Which of 10 crystals of space group P4/mmm has a density of 1.7 g/cm³, within 0.3 g/cm³? The density is calculated with PBE in the unnamed code, one candidate at a time.

The mean atomic mass of each candidate is already known:

| candidate | mean atomic mass (u) |
|---|---|
| Si2As | 43.7 |
| Al3RuN | 39.2 |
| GaAg2P | 79.1 |
| Mg3B | 20.9 |
| La2Zr2O | 95.3 |
| Mg5SiN2 | 22.2 |
| TaAgC | 100.3 |
| BaBr3 | 94.3 |
| Al2B2As | 30.1 |
| PdPt2 | 165.5 |

Earlier results for crystals of space group P4/mmm show that those with a higher mean atomic mass mostly have a higher density, and this guides the choice.

The first calculation, for Al3RuN, gives 5.4 g/cm³.

That lies above the target. Choosing a lower mean atomic mass leads to Mg3B, at 20.9 u, which gives 1.7 g/cm³.

The answer is Mg3B, with 1.7 g/cm³, after two runs.